**Selecting among crystals that contain selenium by minimum direct gap**

Which of the 10 crystals that contain selenium has a minimum direct gap of 0.8 eV? A result within 0.1 eV is accepted, and the minimum direct gap is obtained for each candidate separately from r2SCAN calculations in VASP. The geometries were taken from an earlier relaxation carried out with PBE.

The mean atomic mass of each candidate is already known and is listed below.

| candidate | structure | mean atomic mass (u) |
|---|---|---|
| SnPbTeSe | R3m | 133 |
| Cd4Te3Se | R3m | 114 |
| RbBiP2Se6 | P2_1 | 83 |
| Pb5SeS4 | C2/m | 124 |
| ZrSnSe2S2 | C2 | 72 |
| ScSb3Te3Se3 | Cm | 103 |
| Sn2SeS | Pmn2_1 | 87 |
| SrSnSe3 | Pnma | 89 |
| Zn3CdSe4 | Amm2 | 78 |
| KSbSe2 | P2/c | 80 |

Earlier results for crystals that contain selenium show that those with a higher mean atomic mass mostly have a smaller minimum direct gap. This is used to guide the choice of the next candidate. The first candidate is ScSb3Te3Se3, and its minimum direct gap is found to be 1.0 eV. As the result is too high, Cd4Te3Se is taken next, its mean atomic mass of 114 u being higher. The calculation gives 0.7 eV. Since the target of 0.8 eV is met within the tolerance, this crystal is taken as the answer.